The aim here is to find the pressure at which the lattice parameter b of Ni2SiGe (P2_1/m) reaches 3.334 Å, within 0.003 Å. This is done with calculations using PET-MAD-S 1.6 in UPET. Only a fixed set of settings is available for the runs, namely 0, 2, 4, 6 and 8 GPa.

Starting at 0 GPa, the calculated value is 3.354 Å. Because pressure usually shortens the lattice parameters, and the value at this point is too high, it makes sense to move to 4 GPa. This run gave 3.325 Å. The last two results suggest, using a straight line, that the target lies at about 2.8 GPa. The run at 2 GPa, the nearest available setting, gives 3.339 Å. Between 2 GPa and 4 GPa there are no further settings to try, and the target of 3.334 Å lies between their results without either being within the tolerance. The closest result is 3.339 Å, obtained with 2 GPa. A straight line between the two points crosses the target at about 2.7 GPa.